The volume per atom of W3MoSe8 (Imm2) depends on the biaxial strain in the (010) plane. Using PBE+D3(BJ) in VASP, we search for the setting that brings it to 20.150 Å³, within 0.060 Å³. The setup permits calculations at -2, -1, 0, +1 and +2 %, and no other values can be chosen.

We begin at 0 % and obtain 19.837 Å³.

Because the current value is too low and stretching a crystal usually gives it more volume, the setting is moved accordingly. The run at +2 % gives 20.482 Å³.

A straight line through the last two runs reaches the target at about +1.0 %. The nearest available setting is +1 %, which gives 20.158 Å³.

With this value the target of 20.150 Å³ is met within the tolerance, and the search is finished.